The aim here is to find the biaxial strain in the (001) plane at which the static permittivity of SiGeO4 (Cmmm) reaches 16.4 within 0.2, using PBEsol calculations in the unnamed plane-wave code. Runs are available at -1.5, 0, +1.5 and +3 % and at no other settings, which means the setting in question can only be one of these.

The first run, at −1.5 %, gives 11.7.

With the first run placed at an extreme setting and its result too low, the remaining choices all lay on one side of it. The search therefore continued with 0 %, and the result there was 12.5.

The result moved toward the target without reaching it, so the search goes on to +1.5 %, where the value is 13.9.

A linear estimate from the last two results places the target near +4.2 %. The closest setting available is +3 %, where the value is 16.4.

This satisfies the tolerance, and the search is complete.